The share of As replaced by P is sought at which AlAs (wurtzite) has a density of 2.21 g/cm³, to within 0.08 g/cm³. The density is calculated with GFN1-xTB using tblite. Runs can be performed at 0, 25, 50, 75 and 100 %, and at no other setting.

Starting at 50 %, the calculation returns 3.10 g/cm³.

Being too high, and with the direction not yet known from one run, the result calls for a second run at 25 %. This gives 3.51 g/cm³.

The last step went in the wrong direction, so the next run is at 75 %, on the other side. It gives 2.67 g/cm³.

Moving further in the same direction, the next run at 100 % gives 2.24 g/cm³, since the last step was not sufficient.

The result agrees with the target of 2.21 g/cm³ within the tolerance, so no further runs were made.